Looking for the strain along [100] under uniaxial stress that gives TaNbN2 (C2) a mean nearest-neighbour distance of 2.2034 Å (within 0.0020 Å). Using revTPSS in VASP. We can compute at -3.6, -2.4, -1.2 and 0 % and at no other settings.

At 0 % the value is 2.2104 Å. The result is too high. From physics, stretching a crystal usually moves its atoms apart. So the search goes to -2.4 %. It gives 2.1830 Å. Bracketed between -2.4 % and 0 %. At -1.2 %: 2.2032 Å. Close enough to 2.2034 Å. Search done after three runs.